At which pressure does the density of ZrTaWN3 (P3m1) reach 13.073 g/cm³, within 0.040 g/cm³? Calculations with PET-OMAD-S in UPET 0.3.1 answer the question. Calculations are available only at 0, 5, 10 and 20 GPa.

The search begins at 10 GPa, which gives 13.299 g/cm³. So far the value is too high. It is known that pressure raises the density, and this points to 0 GPa as the next setting. The calculation there gives 12.887 g/cm³. Drawing a straight line through the last two results puts the target near 4.5 GPa. The run is made at 5 GPa, the nearest available setting, and gives 13.098 g/cm³. That is close enough to the target of 13.073 g/cm³, and the search stops here.